This search looks for the share of In replaced by Ag that gives GaInS2 (I4/mcm) a volume per atom of 21.106 Å³, within 0.100 Å³. All runs use r2SCAN in VASP. The choice is limited to 0, 25, 50, 75 and 100 %. Runs at other settings are not possible.

First setting 50 %. The value comes out as 22.221 Å³. This is too high. One run does not show which way to go, so a second run is made at 0 %. It gives 22.913 Å³. The change was in the wrong direction. A run at 75 %, on the other side, gives 21.086 Å³. This lies within the tolerance. The search ends.